Finding the share of Te replaced by Se that gives Te (Pm-3m) the wanted bulk modulus

We look for the share of Te replaced by Se at which Te (Pm-3m) has a bulk modulus of 58.51 GPa, within 2.00 GPa, and run SevenNet-l3i5 calculations in SevenNet 0.13.0 to find it. The workflow accepts only 0, 25, 62.5 and 100 % as settings, so the answer has to come from this list.

The first run, at 62.5 %, gives 71.49 GPa. Since the value is too high and one point gives no direction, we add a run at 0 %, which yields 46.45 GPa. A straight line through the last two points meets the target at roughly 30 %. At 25 %, the nearest setting, we get 57.92 GPa. That is close enough to the target of 58.51 GPa, and the search ends.